## Screening films that contain mercury for a desired ionisation energy

Which of 8 films that contain mercury has an ionisation energy of 6.00 eV, within a tolerance of 0.02 eV? To answer this, the ionisation energy of individual candidates is calculated in turn with SCAN in VASP 6.6.1. Prior to these calculations, the crystal structures were relaxed with r2SCAN.

Earlier calculations provide the band gap for every candidate. These values are collected below.

| candidate | crystal structure | film | band gap (eV) |
|---|---|---|---|
| HgSe(110) | zinc blende | 17.4 Å | 0.203 |
| Cd2HgTe2Se(11-20) | P3m1 | 4.5 Å | 1.760 |
| CdHgS2(11-20) | R3m | 4.1 Å | 1.863 |
| Cd2HgS3(11-20) | P3m1 | 6.2 Å | 1.667 |
| ZnHgTeSe(11-20) | P3m1 | 12.9 Å | 0.833 |
| Hg3TeS2(11-20) | P3m1 | 8.8 Å | 0.841 |
| Cd2HgTe2S(010) | Imm2 | 6.7 Å | 1.174 |
| Cd2HgTeS2(11-20) | P3m1 | 6.4 Å | 1.477 |

Earlier results for films that contain mercury show that those with a larger band gap mostly also have a higher ionisation energy. This tendency guides the choice of candidates here.

The first candidate is Cd2HgTe2Se(11-20), with an ionisation energy of 5.53 eV. This value is too low, so a crystal with a larger band gap is considered next: CdHgS2(11-20), whose band gap is 1.863 eV. It gives 5.99 eV. With this result, the crystal sought has been found, the target of 6.00 eV having been met after two runs.